### Density screening of crystals that contain silicon

Among 12 crystals that contain silicon, we look for one whose density equals 5.50 g/cm³ within 0.30 g/cm³. VASP calculates the density at the MS2 level for one candidate at a time. We have the mean atomic mass for all candidates in advance, as listed here.

| candidate | structure | mean atomic mass (u) |
|---|---|---|
| Ni2Pt2Si3Ge | Pm | 83 |
| SiO2 | P3_121 | 20 |
| Si3Ge6SnPb2 | P31m | 88 |
| Nb3Si | Cu3Au type | 77 |
| HfSi2SnO8 | I-4m2 | 40 |
| Si7Sn | P-43m | 39 |
| TiSiN2O | Cc | 24 |
| Co2NiRuSi8 | C2/m | 42 |
| Hf2WSiO8 | P2 | 58 |
| Si3Ge3Sn4 | Imm2 | 78 |
| CoMoSi | half-Heusler | 61 |
| TiSi | CsCl type | 38 |

Among crystals that contain silicon, those with a higher mean atomic mass mostly have a higher density, according to earlier results. We use this to choose the next candidate.

1. First, TiSi yields 4.25 g/cm³.
2. That is too low, so the next candidate has a higher mean atomic mass: Co2NiRuSi8, at 42 u. It gives 5.28 g/cm³.

This crystal satisfies the target of 5.50 g/cm³ within the tolerance, and the search closes after two runs.